This exercise looks for a density of states at the Fermi level of 0.175 states/eV per atom, within 0.020 states/eV per atom, among 8 crystals that contain selenium. Candidates are run one after the other with r2SCAN in the unnamed code.

Each candidate's mean atomic mass is already available. The table lists it.

```
candidate   structure  mean atomic mass (u)
YSe         rock salt                    84
GaGeBiSe4       I-4m2                    95
MoSe3       ReO3 type                    83
NbBiSe4          Cmmm                   103
NbPSe4           Cmmm                    73
NbAsSe4          Cmmm                    81
ZrHfSe4          R-3m                    98
Ti2FeSe2S2       C2/m                    53
```

Within crystals that contain selenium, earlier results show that the density of states at the Fermi level is mostly lower when the mean atomic mass is higher. Candidates are chosen with this in mind.

The search begins with Ti2FeSe2S2, which gives 0.632 states/eV per atom. Since the value is above the target, the next choice is YSe, whose mean atomic mass is higher at 84 u. The result is 0.503 states/eV per atom. The result exceeds the target. We pick a crystal with a higher mean atomic mass, ZrHfSe4 at 98 u, and obtain 0.181 states/eV per atom. ZrHfSe4 meets the target with 0.181 states/eV per atom. The search took three runs.